# Setting share of Cd replaced by Mn so that Cd2SeS (P-4m2) has the wanted lattice parameter c

The aim is to find the share of Cd replaced by Mn at which Cd2SeS (P-4m2) has a lattice parameter c of 5.9399 Å, to within 0.0050 Å. The runs use PBEsol in Quantum ESPRESSO. We can only run the calculations at 0, 6.25, 12.5 and 25 %.

The first run, at 0 %, gives 5.9595 Å. The value from the first run, made at the extreme setting, is too high. With only one direction left, we take 6.25 % next. The result is 5.9393 Å. That result is close enough to the target of 5.9399 Å, and we stop after two runs.